Target: a band gap of 4.926 eV for K2NaCl3 (P-3m1), within 0.010 eV. Setting varied: biaxial strain in the (0001) plane. Method: PBE in VASP. The data set covers -2.4, -1.2, 0, +1.2 and +2.4 % and no other settings.

We start at 0 %. This gives 4.953 eV.
This is too high. One run does not show which way to go, so a second run is made at +2.4 %. It gives 4.803 eV.
The runs at 0 % and +2.4 % are on either side of the target. A run at +1.2 % in between gives 4.879 eV.
No setting meets the target. 0 % and +1.2 % are neighbours, and the target of 4.926 eV lies between their results. Neither result is within the tolerance. The closest is 0 %, with 4.953 eV. A straight line between the two results reaches 4.926 eV at about +0.4 %.